We look for a Fermi velocity of 3.29 ×10⁵ m/s, to within 0.10 ×10⁵ m/s, among 8 crystals of three elements, calculating the candidates one by one with r2SCAN+SOC in the unnamed code. From earlier calculations, the volume per atom of each candidate is already known, and the table below lists these values.

| candidate | volume per atom (Å³) |
|---|---|
| TiPd2Sn (Heusler) | 16.5 |
| VSiC2 (R3m) | 10.9 |
| LuPd2Sn (Heusler) | 18.5 |
| WSiC2 (R3m) | 11.6 |
| Al2SbAs (P4/mmm) | 21.0 |
| ScPd2Sn (Heusler) | 17.5 |
| MoSiC2 (R3m) | 11.6 |
| NbSiC2 (R3m) | 12.3 |

Among crystals of three elements, a larger volume per atom has mostly gone together with a higher Fermi velocity in earlier results. This helps us decide which candidate to try.

Starting with Al2SbAs, we get 6.13 ×10⁵ m/s.

The result is above the target, so we pick a crystal with a smaller volume per atom. NbSiC2, at 12.3 Å³, gives 3.36 ×10⁵ m/s.

Its value matches the target of 3.29 ×10⁵ m/s within the tolerance, so this is the crystal the search was meant to find.